This search addresses the biaxial strain in the (110) plane at which Si2Sn (I-4m2) attains an in-plane stress of -1.03 GPa (tolerance 0.20 GPa), using VASP 6.6.1 at the PBEsol level. Only the settings -1.6, -0.8, +0.8 and +1.6 % were accessible to the calculations.

A value of 1.82 GPa results from the initial calculation at +1.6 %.

The value obtained so far was too high. Since more stretching needs more tensile stress, the search was moved to +0.8 %, where 0.93 GPa was obtained.

Linear estimation based on the last two runs gives a setting of about -0.96 %. The run at -0.8 %, the closest available, results in -0.98 GPa.

With this value, the target of -1.03 GPa is reached within the tolerance after three runs, and the search was stopped.